# How the biaxial strain in the (111) plane changes the mean nearest-neighbour distance of KBr (rock salt)

Our task concerns KBr (rock salt). We look for the biaxial strain in the (111) plane at which its mean nearest-neighbour distance is 3.3467 Å, within 0.0010 Å. The calculations use MACE-MPA-0 and run in MACE 0.3.16. Keep in mind that only a few settings are available. They are -2.4, -1.6, -0.8 and 0 %.

First we try -1.6 %. We obtain 3.3346 Å. The current value is too low. Here the physics helps, since stretching a crystal usually moves its atoms apart. The next setting is therefore -0.8 %. It gives 3.3409 Å. The last two runs define a straight line. That line hits the target near -0.06 %. We run at 0 %, the nearest setting, and obtain 3.3472 Å. The result is close enough to the target of 3.3467 Å. We can stop the search now.

The table below lists every run described above, in the order in which it was made.

| strain (%) | mean nearest-neighbour distance (Å) |
|---|---|
| -1.6 | 3.3346 |
| -0.8 | 3.3409 |
| 0 | 3.3472 |